The aim is to find the biaxial strain in the (001) plane at which C (diamond) has a minimum direct gap of 5.370 eV, to within 0.010 eV. The runs use LDA (VWN) in FLEUR. These calculations start from structures that had already been relaxed with PBEsol. We can only run the calculations at -3, -2, -1 and 0 %.

We start at -2 % and get 5.435 eV. Too high so far. To learn which way to move, we add a run at 0 %, which gives 5.570 eV. A straight line through the last two runs reaches the target at about -3.0 %. The nearest available setting is -3 %, which gives 5.364 eV. The result matches the target within the tolerance, so we stop here.